# Adjustment of strain along [111] under uniaxial stress to reach the required mean nearest-neighbour distance of BaZrO3 (cubic perovskite)

For BaZrO3 (cubic perovskite), the strain along [111] under uniaxial stress was sought at which the mean nearest-neighbour distance equalled 2.2481 Å to within 0.0004 Å. All runs used LDA in SIESTA. No runs could be made outside the settings -2, -1, 0, +1 and +2 %.

At 0 %, the initial run yielded 2.2472 Å.

The last result was too low. The next setting, +1 %, was chosen on the side indicated by the fact that stretching a crystal usually moves its atoms apart. It gave 2.2481 Å. The tolerance was met, and the search ended here.